At which pressure does the lattice parameter a of SiGe (P3m1) reach 3.8879 Å, within 0.0020 Å? We answer this with calculations using PBEsol in GPAW 26.7.0. Only the settings 0, 1, 2 and 3 GPa can be used for the runs, so we have to pick from this list.

We start at 1 GPa and get 3.9156 Å. So far the value is too high. Here some physics helps: pressure usually shortens the lattice parameters. Following that, we try 2 GPa and get 3.9009 Å. A linear estimate based on the last two runs points to about 2.9 GPa. At 3 GPa, the nearest available setting, the result is 3.8869 Å. That is close enough to the target of 3.8879 Å, so the search stops here after three runs.